At which strain along [010] under uniaxial stress does the mean nearest-neighbour distance of ScCo3Rh3P4 (Pm) reach 2.2941 Å, within 0.0010 Å? Calculations with PET-OMat-S in UPET are used to answer this question. Within this study, a crystal can be computed at -3.6, -2.4, -1.2 and 0 % only.

Starting at 0 % gives a value of 2.2879 Å. With the extreme setting of the first run giving too low a result, every remaining candidate lay on a single side of it. Of these, −2.4 % was tried next, and the calculation returned 2.3010 Å.

On a linear estimate from the last two runs, the target lies near −1.1 %. The nearest setting on offer is −1.2 %, with a result of 2.2947 Å. The value is acceptably close to 2.2941 Å, and no further runs are required.